Finding a crystal of chosen density among crystals that contain lithium

Target: a density of 1.69 g/cm³, within 0.20 g/cm³, among 12 crystals that contain lithium. Each candidate is calculated in turn using rev-vdW-DF2 in Quantum ESPRESSO. The mean atomic mass of each candidate is already known and is listed below.

```
candidate                  mean atomic mass (u)
Li2MgIn (Heusler)                         38.25
LiGa3As2Se2 (P-4m2)                       65.49
LiIr (WC type)                            99.58
LiSbO2 (P4mm)                             40.17
LiBiO2 (P4mm)                             61.98
BaLiF3 (cubic perovskite)                 40.25
LiI (I4/mmm)                              66.92
LiC12 (P6/mmm)                            11.62
LiBr (I4/mmm)                             43.42
LiTaAuCl6 (R3)                            66.40
Li2S (rutile)                             15.31
LiCl (rock salt)                          21.20
```

Earlier results suggest that, within crystals that contain lithium, the density is mostly higher where the mean atomic mass is higher. This informs the next choice. The search starts with LiGa3As2Se2, which gives 4.66 g/cm³. Above target. Next is Li2MgIn, whose mean atomic mass is lower, at 38.25 u. It returns 3.40 g/cm³. As the value is above the target, LiCl (rock salt) is chosen next for its lower mean atomic mass of 21.20 u. It yields 2.11 g/cm³. A linear estimate from the last two results places the target near a mean atomic mass of 15.65 u. The closest remaining candidate is Li2S, at 15.31 u, which gives 1.40 g/cm³. Search closed without a match. On the results so far and the rule guiding the search, the wanted crystal should have a mean atomic mass between 15.31 u and 21.20 u, but none of the untried candidates falls within that range. The nearest result was that of Li2S, at 1.40 g/cm³.